For FeSi (P2_13), the biaxial strain in the (111) plane is sought at which its density comes to 6.31 g/cm³, within 0.01 g/cm³, by means of CHGNet 0.3.0 calculations performed with the chgnet package. Calculations are available only at -0.5, 0, +0.5 and +1 %, so the answer can be given only in terms of these settings.

A first calculation at 0 % gives a value of 6.37 g/cm³.

The value obtained so far is too high, and since stretching a crystal usually lowers its density, the next run was placed at +1 %, which gave 6.30 g/cm³.

This lies within the tolerance of the target, and the search therefore ends here.